### Finding the biaxial strain in the (001) plane that gives TiSiN2O (P2_1) its target band gap

The question for TiSiN2O (P2_1) is at which biaxial strain in the (001) plane its band gap reaches 2.566 eV, within 0.010 eV. We are answering it with MS2 calculations in VASP 6.6.1. For the geometry, we relied on structures relaxed earlier with r2SCAN. Only 0, +1.5, +3 and +4.5 % are open to us as settings for the runs.

Starting from 0 %, we get 2.777 eV. A value that is too high from the very end of the range narrows things down to one side. Our next run therefore used +3 %, and it returned 2.638 eV.

A straight line through the last two runs reaches the target at about +4.6 %. The nearest setting we can use is +4.5 %, which gives 2.564 eV. That result falls inside the tolerance, which completes the search.

Here are all the runs so far, in the order they were made.

| strain (%) | band gap (eV) |
|---|---|
| 0 | 2.777 |
| 3 | 2.638 |
| 4.5 | 2.564 |